We require the pressure that brings the maximum zone-centre phonon frequency without LO shift of W2Te3Se (P3m1) to 282.65 cm⁻¹ (tolerance 0.50 cm⁻¹). Runs were made with the unnamed code at the PBE+D3(BJ) level. For this study, calculations are possible at 0, 1.5, 3 and 4.5 GPa and at no other setting.

The initial run was made at 3 GPa and gave 280.08 cm⁻¹. This is too low, and a single run does not show which way to go, so a second run was made at 0 GPa. It gives 273.90 cm⁻¹. A straight line through the last two runs reaches the target at about 4.2 GPa. The nearest available setting is 4.5 GPa, which gives 282.95 cm⁻¹. The result is within tolerance of the target of 282.65 cm⁻¹, and the search closes here.